Determination of the strain along [0001] under uniaxial stress at which SiGe3 (P-6m2) attains a specified mean nearest-neighbour distance

A value of the strain along [0001] under uniaxial stress is sought for which SiGe3 (P-6m2) has a mean nearest-neighbour distance of 2.414 Å, within 0.002 Å. The mean nearest-neighbour distance is calculated with PBEsol using GPAW 26.7.0. Runs are limited to the following settings: -3, -1.5, 0, +1.5 and +3 %.

The first run, at +1.5 %, gives 2.427 Å.

So far the value is too high. It is known that stretching a crystal usually moves its atoms apart, and the search is therefore moved to 0 %, where 2.414 Å results.

With this result inside the tolerance, the search is complete after two runs.